At which biaxial strain in the (010) plane does the minimum direct gap of Ga8GeSnO16 (P-1) reach 2.969 eV, within 0.010 eV? Calculations with SCAN in VASP answer this. Relaxation of the structures had been done with r2SCAN ahead of these runs. At settings other than -3, -2, -1 and 0 %, no runs can be done.

With -2 % as the starting point, the value is 2.900 eV. With the value below target and no direction yet known, a run at -1 % follows and yields 2.827 eV. Drawing a straight line through the last two points puts the target near -2.9 %, so -3 % comes next and gives 2.967 eV. The target of 2.969 eV is met within the tolerance, and the search is complete after three runs.